# Looking through sheets that contain oxygen for the electron affinity we are after

We have 9 sheets that contain oxygen. We want one with an electron affinity of 1.929 eV, give or take 0.100 eV. Each candidate is calculated separately with HSE03 in VASP. All structures had already been relaxed with PBE. The values here were calculated on those structures. Here is the band gap of each candidate. We know these from earlier calculations.

| candidate | band gap (eV) |
|---|---|
| PbO | 3.162 |
| CdO | 0.889 |
| SnO2 | 3.838 |
| CaMgH4O4 | 4.626 |
| CaCdH4O4 | 4.072 |
| HfO2 | 6.237 |
| CaZnH4O4 | 4.131 |
| ZnO | 1.954 |
| CaHgH4O4 | 3.039 |

For sheets that contain oxygen, a larger band gap mostly goes with a smaller electron affinity. That is what earlier results show. So it guides which candidate we pick.

We start with CaCdH4O4. The result is 1.518 eV. The value is below the target. Next comes a crystal with a smaller band gap: PbO, at 3.162 eV. Its result is 1.867 eV. This meets 1.929 eV within the tolerance. So the search has found its crystal.